**Finding the pressure at which Ti2SnPbO6 (P4/mmm) has a desired volume per atom**

Using VASP with PBEsol, we searched for the pressure that brought the volume per atom of Ti2SnPbO6 (P4/mmm) to 11.70 Å³, within a tolerance of 0.01 Å³. Only the settings 0, 1.5, 3 and 4.5 GPa were available for the calculations.

At 0 GPa, the initial run resulted in 11.97 Å³. The result was too high, so the next setting was taken on the side indicated by the relation that pressure lowers the volume per atom. 1.5 GPa was then calculated, giving 11.88 Å³.

A straight line through the last two runs reached the target at about 4.5 GPa. The nearest available setting, 4.5 GPa, gave 11.70 Å³. This met the target of 11.70 Å³ within the tolerance, completing the search after three runs.